Aim of these runs: find the strain along [001] under uniaxial stress at which the volume per atom of Au3Pd (Cu3Au type) comes to 17.207 Å³ within 0.005 Å³. Method: PET-OMat-S, program: UPET 0.3.1. The settings available to me are -3, -1.5, 0, +1.5 and +3 %, and no others.

At -1.5 % the first run gives 17.187 Å³.

Stretching a crystal usually gives it more volume. With the current value too low, that points me to 0 %, and the run there gives 17.205 Å³.

That is within the tolerance, so I stop here after two runs.